Which of the films that contain arsenic reaches a target ionisation energy

The question is which of 16 films that contain arsenic has an ionisation energy of 4.87 eV, to within 0.03 eV. We answer it with WC calculations in GPAW, one candidate at a time. We use crystal structures that were previously relaxed with PBE. For each candidate, the band gap is known from earlier calculations and appears in the table below.

| candidate | crystal structure | film | band gap (eV) |
|---|---|---|---|
| In2AsP(11-20) | P3m1 | 4.3 Å | 1.931 |
| GaInSbAs(11-20) | R3m | 6.6 Å | 0.229 |
| Ga3InAs4(010) | Cm | 10.4 Å | 0.906 |
| AlGa2Sb2As(100) | Imm2 | 4.3 Å | 0.863 |
| Ga2AsP(11-20) | R3m | 8.0 Å | 1.128 |
| GaAs(110) | zinc blende | 12.2 Å | 0.878 |
| Ga2SbAs(11-20) | R3m | 6.4 Å | 0.178 |
| GaInAsN(11-20) | R3m | 7.6 Å | 0.507 |
| Ga4InAs5(100) | Imm2 | 6.2 Å | 0.391 |
| Ga2AsN(11-20) | P3m1 | 7.3 Å | 0.568 |
| Ga5AsP4(010) | Cm | 7.9 Å | 1.189 |
| Al6As5P(10-10) | P31m | 6.0 Å | 1.034 |
| Al3AsP2(010) | Imm2 | 11.8 Å | 1.008 |
| Al2InSb2As(11-20) | P3m1 | 4.4 Å | 1.465 |
| Ga3SbAsP(11-20) | P3m1 | 6.2 Å | 0.321 |
| GaInBiAs(11-20) | R3m | 6.7 Å | 0.216 |

We rely on earlier results for films that contain arsenic, in which a larger band gap mostly accompanies a higher ionisation energy, to select among the candidates.

Starting with AlGa2Sb2As(100), we find an ionisation energy of 4.83 eV.

To bring the value up, we select Ga3InAs4(010), whose band gap of 0.906 eV is larger, and obtain 5.06 eV.

Being above the target, this points to a crystal with a smaller band gap, and GaAs(110), at 0.878 eV, yields 4.86 eV.

With this result, the search finds the crystal that matches the target of 4.87 eV.